### Finding the pressure that gives RbTe2Se6 (R-3m) a target mean nearest-neighbour distance

The aim of this search is to find the pressure at which the mean nearest-neighbour distance of RbTe2Se6 (R-3m) reaches 2.704 Å, within 0.002 Å. Each run is an r2SCAN calculation in the unnamed plane-wave code. Only the settings 0, 1, 2 and 3 GPa can be computed.

The starting point is 0 GPa, and the result there is 2.716 Å. The next setting follows from the fact that pressure usually brings the atoms closer together. Since the value so far is too high, the run is made at 2 GPa, and the result is 2.692 Å. The last two results define a straight line that reaches the target at about 1.0 GPa. Since the closest setting available is 1 GPa, the next run uses it and gives 2.704 Å. This value matches 2.704 Å within the tolerance, which ends the search.